Finding a target band gap among crystals that contain hydrogen

Sought is a crystal among 10 crystals that contain hydrogen whose band gap is 6.0 eV (within 0.1 eV). Candidates are calculated one after the other with G0W0@PBEsol, using VASP. Prior to these calculations, the structures were relaxed with r2SCAN.

The table below gives the known mean atomic mass of every candidate.

<table>
<tr><th>candidate</th><th>structure</th><th>mean atomic mass (u)</th></tr>
<tr><td>ZrTeH2O6</td><td>R-3</td><td>32</td></tr>
<tr><td>NaLi3H4</td><td>Pm-3m</td><td>6</td></tr>
<tr><td>Na3LiH4</td><td>Pm-3m</td><td>10</td></tr>
<tr><td>InHO2</td><td>Pmn2_1</td><td>37</td></tr>
<tr><td>LiH</td><td>rock salt</td><td>4</td></tr>
<tr><td>NaAuH2S2</td><td>Pm</td><td>48</td></tr>
<tr><td>GaHO2</td><td>Pmn2_1</td><td>26</td></tr>
<tr><td>NaH</td><td>rock salt</td><td>12</td></tr>
<tr><td>NaAgH2S2</td><td>Pm</td><td>33</td></tr>
<tr><td>NaLiH2</td><td>P4/mmm</td><td>8</td></tr>
</table>

Previous calculations on crystals that contain hydrogen mostly show a smaller band gap for those with a higher mean atomic mass. The search was guided accordingly.

The first candidate is GaHO2, for which 5.5 eV is obtained. Since the value is too low, a lower mean atomic mass is looked for. NaH (12 u) is chosen and gives 6.0 eV. This crystal is therefore the one that was sought, and the search ends after two runs.